To find which of 12 crystals that contain scandium came to a band gap of 2.6 eV, within 0.2 eV, candidates were calculated singly in VASP with PBE.

Below, each candidate is listed with its formation energy, taken from earlier calculations.

| candidate | formation energy (eV/atom) |
|---|---|
| Sc2GeSe4 (I-4m2) | -1.19 |
| MgSc2Se4 (spinel) | -1.58 |
| ScNi6AsP3 (P-6m2) | -0.62 |
| Cs3ScI6 (Fm-3m) | -1.53 |
| Sc6TaNbO14 (C2) | -3.25 |
| Y3Sc2Al6InN12 (P31m) | -1.17 |
| Sc3Al2GaN6 (R3) | -1.29 |
| LuSc3O6 (R3) | -3.56 |
| YScO3 (R3c) | -3.55 |
| YScAl2In4N8 (Fmm2) | -0.46 |
| SrSc2SnO6 (R32) | -2.69 |
| MgSc2Si2O8 (P-3c1) | -3.00 |

The choice of candidates followed earlier results for crystals that contain scandium, in which a higher formation energy mostly came with a smaller band gap.

For the first candidate, Sc6TaNbO14, the result was 3.1 eV.

Since the value exceeded the target, the next candidate was MgSc2Si2O8, with a higher formation energy of -3.00 eV/atom. Its result was 4.9 eV.

Against expectation, MgSc2Si2O8 moved the result away from the target, showing that the formation energy did not settle the matter. A candidate with a higher formation energy was needed because the result was too high. Cs3ScI6, with -1.53 eV/atom, gave 2.5 eV.

This crystal matched the target of 2.6 eV, and the search was ended after three runs.